Locating a crystal of specified mean nearest-neighbour distance among crystals of space group C2/m

Among 14 crystals of space group C2/m, one is sought whose mean nearest-neighbour distance lies within 0.0400 Å of 2.7319 Å. The mean nearest-neighbour distance is obtained candidate by candidate from PET-OMat-S calculations in UPET.

The mean atomic mass of each candidate is already known and is listed below.

```
candidate  mean atomic mass (u)
Nb2W5                       158
Sr3Ir2S7                     73
Ti2W3                       129
Hf6TaC7                      95
KPS3                         33
Ba2Ca5                       68
TiNbMo2O8                    38
ScIn7N8                      60
TaFeO4                       50
Na3Ag2Cl5                    46
MnZnO2                       38
Ti3Al2N5                     27
ZrO2                         41
ZnFeB8                       21
```

Earlier results for crystals of space group C2/m show that those with a higher mean atomic mass mostly have a larger mean nearest-neighbour distance. This guides the choice of candidate.

MnZnO2 is taken first. Its mean nearest-neighbour distance is 2.2016 Å. The result falls short of the target. The next candidate is therefore Sr3Ir2S7, whose mean atomic mass is higher at 73 u, and it yields 2.5375 Å. A straight line through the last two results puts the target at a mean atomic mass of about 93 u. Of the candidates left, Hf6TaC7 comes nearest (95 u), and it gives 2.2919 Å. Hf6TaC7 does not follow the expected tendency: its result moves away from the target, so factors other than the mean atomic mass play a part. With the result below the target, Ti2W3 follows, having a mean atomic mass of 129 u, which is higher. Its result is 2.7169 Å. The result falls within the tolerance of the target, so this is the crystal being sought.